Which of 11 crystals of space group I-4m2 has a bulk modulus of 81.0 GPa, within 1.0 GPa? We calculated the bulk modulus with r2SCAN in VASP, one candidate at a time. As a starting point, the table below lists the mean nearest-neighbour distance of each candidate as obtained in earlier calculations.

| candidate | mean nearest-neighbour distance (Å) |
|---|---|
| Al2GaP3 | 2.3657 |
| GaIn2As2P | 2.5201 |
| Al2AgAsSe2 | 2.4656 |
| Mg3Hg2Te5 | 2.8103 |
| Cd3Se2S | 2.6073 |
| Be2Cd3Se4S | 2.4397 |
| Sc2AgAsSe2 | 2.6019 |
| Ga2InAs3 | 2.4956 |
| Si2Ge | 2.3790 |
| Ga2InP3 | 2.4016 |
| AlIn2AsP2 | 2.4904 |

Earlier results establish a tendency within crystals of space group I-4m2: those with a larger mean nearest-neighbour distance mostly have a lower bulk modulus. The candidates were chosen with this in mind. The calculation for Be2Cd3Se4S, taken first, gives 63.7 GPa. With the value below the target, the search moved to Al2GaP3, a crystal with a smaller mean nearest-neighbour distance (2.3657 Å), which gives 90.0 GPa. Fitting a straight line to the last two points, the target corresponds to a mean nearest-neighbour distance near 2.3910 Å. Ga2InP3, at 2.4016 Å, is the nearest candidate left and yields 80.6 GPa. With the tolerance met, this crystal is identified as the one sought.